Screening crystals of space group Pm that contain silicon for a prescribed Debye temperature

The question to be answered is which of 11 crystals of space group Pm that contain silicon has a Debye temperature of 243 K, within 9 K. The Debye temperature is calculated for one candidate at a time with SevenNet-l3i5 in SevenNet.

The mean atomic mass of each candidate is already known and is listed below.

```
candidate,mean atomic mass (u)
Si2Ge3SnN8,36.1
NiPt4W2Si5,112.3
FeRuSiP,54.0
Ni3IrSi3Ge,65.6
Pd2PtIrSi4,89.1
TiV3Co3PdSi4,49.7
TiIrRu2Si4,69.3
Ni2Pd2Si3Ge,60.9
CoNi2IrSi4,60.1
Ni3RuSi3Ge,54.3
HfTiMo2Si8,53.6
```

The selection is guided by earlier results for crystals of space group Pm that contain silicon, in which a higher mean atomic mass mostly accompanies a lower Debye temperature.

The first candidate is Ni2Pd2Si3Ge, and its Debye temperature is found to be 306 K. As the result is too high, TiIrRu2Si4 is taken next, its mean atomic mass of 69.3 u being higher. The calculation gives 344 K. Against expectation, TiIrRu2Si4 has taken the search further from the target. Thus the mean atomic mass alone does not decide the outcome, and further candidates must be tried. As the result is too high, Pd2PtIrSi4 is taken next, its mean atomic mass of 89.1 u being higher. The calculation gives 267 K. A value above the target calls for a crystal with a higher mean atomic mass. The choice falls on NiPt4W2Si5 (112.3 u), which yields 249 K. The search is concluded here, as this crystal gives the required value.